Calculations with r2SCAN in GPAW 26.7.0 are performed on one candidate at a time to find which of 14 crystals of space group P-4m2 has an elastic constant C13 of 36.70 GPa, within 1.00 GPa. The following table lists the candidates together with their mean nearest-neighbour distance, taken from earlier calculations.

```
candidate    mean nearest-neighbour distance (Å)
Al4As3P                                    2.432
Ga2SbAs                                    2.530
GaAgTe2                                    2.685
B2SbAs                                     2.146
TlCuTe2                                    2.663
Ga3CuAs2Se2                                2.432
ZnCdTe2                                    2.700
SiGe3                                      2.423
CsKMgS2                                    2.886
ZnCdSe2                                    2.511
CdZnS2                                     2.394
YGaP2                                      2.498
LiGa3As2Se2                                2.458
SiPb3                                      2.795
```

For crystals of space group P-4m2, it is known from earlier results that the elastic constant C13 is mostly lower where the mean nearest-neighbour distance is larger. This relation served as a guide in the search. The search is begun with SiGe3, giving 49.05 GPa. The result lies above the target. Accordingly, TlCuTe2, whose mean nearest-neighbour distance of 2.663 Å is larger, is calculated next and gives 37.10 GPa. This crystal meets the target within the tolerance and is thus the one being looked for.